Here is how I looked for the pressure that brings the minimum direct gap of AlB3N4 (Imm2) to 3.205 eV, within 0.008 eV. All runs used r2SCAN+rVV10 in the unnamed code. Keep in mind that the calculations can only be done at 0, 1, 2 and 4 GPa.

I started at 0 GPa, which gave 3.299 eV.

After the first result came back too high at an end of the range, the search could only go one way. 2 GPa was next in line and returned 3.206 eV.

With that, the target of 3.205 eV is met within the tolerance, and the search is done.